In this example we search among 15 crystals that contain tin. The goal is a band gap of 0.861 eV, within 0.100 eV. We run PBE calculations in CP2K, one candidate after another. Before these calculations, the structures were relaxed. The method used for that step was r2SCAN. We already know the mean atomic mass of each candidate. They are shown in the table below.

<table>
<tr><th>candidate</th><th>structure</th><th>mean atomic mass (u)</th></tr>
<tr><td>Hg3SnTe2Se2</td><td>Pmmm</td><td>141.7</td></tr>
<tr><td>Mg2GeSnO6</td><td>R3</td><td>33.6</td></tr>
<tr><td>CaSn2O5</td><td>Cmcm</td><td>44.7</td></tr>
<tr><td>Sr2TiSnO6</td><td>Pmm2</td><td>43.8</td></tr>
<tr><td>WSn2</td><td>P6_222</td><td>140.4</td></tr>
<tr><td>WSnSeS3</td><td>Ima2</td><td>79.6</td></tr>
<tr><td>Cu3Au4PdSn4</td><td>C2/m</td><td>130.0</td></tr>
<tr><td>Si6GeSnO16</td><td>C2</td><td>25.7</td></tr>
<tr><td>WSnO5</td><td>Pmn2_1</td><td>54.6</td></tr>
<tr><td>In3Pd8Sn</td><td>P-6m2</td><td>109.5</td></tr>
<tr><td>BaSn2PbO6</td><td>P4/mmm</td><td>67.8</td></tr>
<tr><td>Sr2TiSnO6</td><td>P4/mmm</td><td>43.8</td></tr>
<tr><td>Sr2SnPbO6</td><td>Fm-3m</td><td>59.7</td></tr>
<tr><td>SrSn6N8</td><td>Imm2</td><td>60.8</td></tr>
<tr><td>AuSn8Sb</td><td>C222</td><td>126.8</td></tr>
</table>

Here is a useful pattern from earlier results. Among crystals that contain tin, the band gap is mostly smaller when the mean atomic mass is higher. This guides the search.

Let us begin with Sr2TiSnO6 (P4/mmm). Its band gap is 2.860 eV. The target is lower than this. We move to a crystal with a higher mean atomic mass. That is In3Pd8Sn, at 109.5 u. The result is 0.000 eV. A linear estimate from the last two results places the target near a mean atomic mass of 89.7 u. The closest remaining candidate is WSnSeS3, at 79.6 u, giving 0.000 eV. The target is higher than this. We move to a crystal with a lower mean atomic mass. That is WSnO5, at 54.6 u. The result is 0.773 eV. So this crystal matches the target of 0.861 eV. We can stop the search now.